Among 15 crystals that contain zirconium, a crystal with a formation energy of −1.6304 eV/atom, within 0.1000 eV/atom, is sought. Candidates are calculated one after another with PBE, using CP2K 2026.2.

The following table lists the candidates with their previously known mean atomic mass.

\begin{tabular}{lr}
\hline
candidate & mean atomic mass (u) \\
\hline
Mg2ZrVS6 (R3) & 38 \\
ZrHfTi2Si6Ge2 (C2) & 57 \\
Zr4HfTa2N7 (C2/m) & 72 \\
ZrO2 (P2\_1/c) & 41 \\
ZrSiSn2O8 (Cm) & 40 \\
ZrHfSn2O8 (P-1) & 53 \\
ZrHfN2 (P-3m1) & 74 \\
ZrHf3C4 (R-3m) & 84 \\
Sr2ZrSnO6 (P4/mcc) & 48 \\
ZrNbSi2 (Pmmm) & 60 \\
ZrHf2O6 (P-3m1) & 60 \\
ZrZn3 (Fm-3m) & 72 \\
ZrAg2PbTe4 (Cmm2) & 128 \\
Zr2HfC3 (P-3m1) & 66 \\
ZrW3Si4 (Pmm2) & 94 \\
\hline
\end{tabular}

The choice of the next candidate is guided by earlier results for crystals that contain zirconium, in which a higher mean atomic mass is mostly accompanied by a higher formation energy.

The search starts with Sr2ZrSnO6, for which the calculation gives −2.7033 eV/atom.

Because the result lies below the target, the choice falls on a crystal with a higher mean atomic mass, namely Zr4HfTa2N7 (72 u). The calculated value is −1.6001 eV/atom.

The crystal thus meets the target of −1.6304 eV/atom, and the search concludes.